The question here is at which strain along [010] under uniaxial stress the minimum direct gap of Al2In2As3P (Cm) reaches 0.789 eV, within 0.005 eV. We answer it with calculations using PBE in GPAW. The crystal structures were relaxed beforehand with a different method, PBEsol. Results can be looked up for the settings -2.4, -1.6, -0.8 and 0 %, but not for any intermediate setting.

The first run, at 0 %, gives 0.894 eV.

The first run was made at an extreme setting, and the result was above the target. Only one side of the range is left to try. With -1.6 % the value is 0.829 eV.

Drawing a straight line through the last two results, we expect the target at about -2.58 %. The run at -2.4 %, the nearest setting we can use, gives 0.786 eV.

The result lies within the tolerance, and no further runs are needed.

Here are all the runs from this section, in the order they were made.

<table>
<tr><th>strain (%)</th><th>minimum direct gap (eV)</th></tr>
<tr><td>0</td><td>0.894</td></tr>
<tr><td>-1.6</td><td>0.829</td></tr>
<tr><td>-2.4</td><td>0.786</td></tr>
</table>